**Tuning the band gap of NaCl (rock salt) by share of Na replaced by Li**

Problem: for NaCl (rock salt), which share of Na replaced by Li brings the band gap to 7.2 eV within 0.1 eV? Each trial is an r2SCAN calculation in GPAW. Runs are possible only at 0, 25, 50, 75 and 100 %.

We begin at 0 % and obtain 6.0 eV. Since the first run sat at the end of the range and came out too low, the search can move in one direction only. Step: 25 %, giving 6.2 eV. Still short of the target in the right direction, we move further to 75 %. It yields 6.8 eV. The last step pointed the right way but stopped short. At 100 %, further on, the result is 7.3 eV. This matches 7.2 eV within the tolerance, which ends the search.